This section determines, by PET-OMat-S calculations in UPET 0.3.1, the strain along [0001] under uniaxial stress that brings the mean nearest-neighbour distance of GaInSbP (R3m) to 2.5902 Å with a tolerance of 0.0010 Å. The available runs are restricted to -2.4, -1.6, -0.8 and 0 %.

Starting at 0 % yields 2.5956 Å. The value so far is too high. Since stretching a crystal usually moves its atoms apart, the next setting lies on the side this indicates, and -1.6 % gives 2.5873 Å. The last two points, joined by a straight line, meet the target at around -1.04 %. Taking the nearest available setting, -0.8 %, the result is 2.5922 Å. No setting meets the tolerance. The target of 2.5902 Å lies between the results for the neighbouring settings -1.6 % and -0.8 %, but neither is close enough. The nearer is -0.8 %, at 2.5922 Å. A straight line between the two results reaches the target at about -1.13 %.

All runs discussed in this section are collected in the table below, in chronological order.

```
strain (%)  mean nearest-neighbour distance (Å)
0                                        2.5956
-1.6                                     2.5873
-0.8                                     2.5922
```